At which biaxial strain in its plane does the film height of AuBr (single layer) come to 3.922 Å, within 0.005 Å? This is determined here with r2SCAN calculations carried out in VASP 6.6.1. Only the settings -1, 0, +1 and +2 % are available for the runs.

At 0 %, the first run gives a value of 3.987 Å. Because the result is too high and a single run cannot reveal the direction to take, a further calculation follows at +1 %. It gives 3.953 Å.

Drawing a straight line through the last two runs places the target near +1.9 %. The closest setting that can be used is +2 %, and there the result is 3.919 Å. The value now agrees with the target of 3.922 Å within the tolerance, and the search is complete after three runs.